## Setting the density of TiSi3O8 (P3m1) through the choice of share of Si replaced by Sn

We seek the share of Si replaced by Sn at which the density of TiSi3O8 (P3m1) reaches 2.70 g/cm³ within 0.04 g/cm³, using calculations with rigid-ion Morse in LAMMPS. Calculations are available only at 0, 33.3, 66.7 and 100 %.

At 66.7 %, the first run yields 2.52 g/cm³. Too low, but with one run the direction is unknown. A second run at 0 % gives 1.95 g/cm³. A linear estimate from the last two runs puts the target at about 88 %. The nearest setting available is 100 %, which gives 2.68 g/cm³. The target of 2.70 g/cm³ is thus met within tolerance, after three runs.

The table below gives every run in chronological order.

| share replaced (%) | density (g/cm³) |
|---|---|
| 66.7 | 2.52 |
| 0 | 1.95 |
| 100 | 2.68 |